Calculations with HSE06 in VASP 6.6.1 are used to identify which of 9 crystals of three elements has a band gap of 3.563 eV, to within 0.200 eV. They are done one candidate at a time. The calculations use structures that had previously been relaxed with PBE. Each candidate's mean atomic mass is available beforehand and is shown in the table.

| candidate | mean atomic mass (u) |
|---|---|
| ScTlS2 (P6_3/mmc) | 78.4 |
| TbVO4 (I4_1/amd) | 45.6 |
| GaIn3Bi4 (P-43m) | 156.3 |
| MnCdSe2 (P3m1) | 81.3 |
| Cu2BrCl (Cm) | 60.6 |
| Ti2SnO6 (C222) | 34.5 |
| CsMgCl3 (P6_3/mmc) | 52.7 |
| KFeTe2 (C2/c) | 87.5 |
| AlGaO3 (R3m) | 28.9 |

In earlier results for crystals of three elements, the mean atomic mass and the band gap mostly move in opposite directions: a higher mean atomic mass goes with a smaller band gap. This is used to select the next candidate.

The first candidate is GaIn3Bi4, and its band gap comes out as 0.000 eV. Since the value lies below the target, KFeTe2 follows, with its lower mean atomic mass of 87.5 u. It yields 1.216 eV. The result falls short of the target. The next candidate therefore has a lower mean atomic mass: TbVO4 (45.6 u), which gives 3.494 eV. The result falls within the tolerance, and the search among the crystals stops here after three runs.